Our goal is a crystal with a Debye temperature of 319.8 K, within 10.0 K, chosen from 11 crystals of three elements. The calculations use SevenNet-l3i5+D3(BJ) in SevenNet 0.13.0, and we run them for one candidate at a time.

The table below lists the volume per atom of each candidate, known from earlier calculations.

| candidate | structure | volume per atom (Å³) |
|---|---|---|
| Lu3YO6 | Pm | 12.74 |
| Mg2In2O5 | C2/m | 11.99 |
| NbRhPb | half-Heusler | 20.22 |
| Sc3InO6 | R3 | 12.07 |
| GePbO4 | Cmmm | 11.95 |
| ScAlO3 | R3c | 9.83 |
| NbRhSi | half-Heusler | 16.61 |
| HfZnO3 | C2/m | 12.46 |
| La5AlO9 | R3 | 15.67 |
| In3As2P | C2 | 27.58 |
| Zr2GeO6 | P-3m1 | 10.59 |

Earlier results for crystals of three elements show that those with a larger volume per atom mostly have a lower Debye temperature. We can use this to guide our choice among the candidates. Our first choice is GePbO4, and the calculation gives 424.4 K. Since the value exceeds the target, the next candidate should have a larger volume per atom. The calculation for La5AlO9, whose volume per atom is 15.67 Å³, gives 235.6 K. If we draw a straight line through the last two results, it reaches the target at a volume per atom of roughly 14.01 Å³. The closest remaining candidate is Lu3YO6 (12.74 Å³), which gives 323.5 K. That is within the tolerance, which means we have found the crystal we wanted.